The aim is the share of Ga replaced by B that brings the density of AlGa3In2As6 (Cm) to 5.291 g/cm³, within 0.005 g/cm³. Calculations with PBEsol in Quantum ESPRESSO 7.5 answer this. Calculations are available only at 0, 33.3, 66.7 and 100 %.

We start at 66.7 %, which gives 5.275 g/cm³. The result is below the target. To find the direction, a second run is made at 33.3 %, which gives 5.235 g/cm³. Wrong direction, so we turn to 100 %, on the other side, which gives 5.289 g/cm³. The result matches the target of 5.291 g/cm³ within tolerance, and no further runs are needed.